## Searching among crystals of three elements for a chosen minimum direct gap

The question is which of 15 crystals of three elements has a minimum direct gap within 0.100 eV of 1.664 eV. Calculations with r2SCAN in the unnamed plane-wave code are made for one candidate after another. The geometries used here come from an earlier relaxation with PBE.

The following table lists the mean atomic mass, which is known for every candidate.

```
candidate  structure  mean atomic mass (u)
CuAg3Br4        R-3m                  88.3
Al2AsP            Cm                  40.0
MgZnO2        Pmn2_1                  30.4
HfSiC2          P3m1                  57.6
LiAgF2          R-3m                  38.2
Pb3Se2S         Immm                 135.3
AlBiO3           R3m                  56.8
W3MoO12           P4                  52.5
Ca2BiBr        P-6m2                  92.3
Ga4InP5          R3m                  54.9
Al3GaO6           R3                  24.7
CuAg3I4         R-3m                 111.8
Hg5PbS6           Pm                 116.9
CaLiAs         P-62m                  40.6
ScAuO2          R-3m                  68.5
```

Among crystals of three elements, a higher mean atomic mass mostly goes with a smaller minimum direct gap, as earlier results show. The search uses this to choose the next candidate.

The first candidate is CuAg3Br4. Its minimum direct gap comes out as 0.521 eV. Being below the target, this calls for a candidate with a lower mean atomic mass. HfSiC2, at 57.6 u, gives 1.522 eV. Line through the last two results: mean atomic mass ≈ 53.2 u. Nearest candidate left is W3MoO12 at 52.5 u. It gives 0.717 eV. With W3MoO12, the search moved away from the target despite the rule of thumb. The mean atomic mass is only part of the picture. Since the result is too low, MgZnO2 is chosen next for its lower mean atomic mass of 30.4 u. It yields 2.293 eV. A straight line through the last two results puts the target at a mean atomic mass of about 39.2 u. Of the crystals left, Al2AsP comes nearest (40.0 u) and gives 2.103 eV. Since the result is too high, CaLiAs is chosen next for its higher mean atomic mass of 40.6 u. It yields 1.686 eV. With this result, the target of 1.664 eV is met within the tolerance. The crystal sought has thus been found.